We ask at which biaxial strain in the (010) plane the density of ZnSiN2 (Pna2_1) reaches 4.850 g/cm³, within 0.008 g/cm³, and answer this with r2SCAN calculations in GPAW. Runs are available at 0, +0.8, +1.6 and +2.4 % and at no other settings.

Beginning at +1.6 %, we find 4.798 g/cm³.

The value so far is too low. Since stretching a crystal usually lowers its density, the next run moved to 0 %, which gave 4.903 g/cm³.

A straight line through the last two runs reaches the target at about +0.81 %. The nearest available setting is +0.8 %, which gives 4.851 g/cm³.

The result falls within the tolerance, so this setting is the one we keep.